Matching the mean nearest-neighbour distance of AlInO3 (R32) to a goal through the share of Al replaced by Ga

Using MACE-MPA-0 in MACE, we look for the share of Al replaced by Ga that brings the mean nearest-neighbour distance of AlInO3 (R32) to 1.991 Å, with a tolerance of 0.002 Å. The available settings are limited to 0, 25, 50, 75 and 100 %.

The first run, at 25 %, gives 1.988 Å. That is too low, and a single run doesn't tell us which way to go, so a second run is made at 75 %. It gives 2.019 Å. Between 25 % and 75 % the value passes the target. Trying 50 %, inside that range, we get 1.992 Å. The result falls within the tolerance, so the search is finished after three runs. By interpolation between the runs, the setting for exactly 1.991 Å is close to 43.8 %.